For MgSnTeSe (P4/mmm), the strain along [110] under uniaxial stress is sought at which the density comes to 5.352 g/cm³, with a tolerance of 0.005 g/cm³. Each run uses PBE as implemented in VASP 6.6.1. The available runs are restricted to the settings -1.5, -0.75, 0, +0.75 and +1.5 %.

At 0 %, the first run yields 5.300 g/cm³. It is known that stretching a crystal usually lowers its density. With the present value too low, the appropriate next setting is -0.75 %, and it gives 5.327 g/cm³. A straight line through the last two runs reaches the target at about -1.44 %. The nearest available setting is -1.5 %, which gives 5.355 g/cm³. With 5.355 g/cm³ at -1.5 %, the target of 5.352 g/cm³ is met. In total, three runs were needed.

The runs described above are listed below in the order in which they were performed.

| strain (%) | density (g/cm³) |
|---|---|
| 0 | 5.300 |
| -0.75 | 5.327 |
| -1.5 | 5.355 |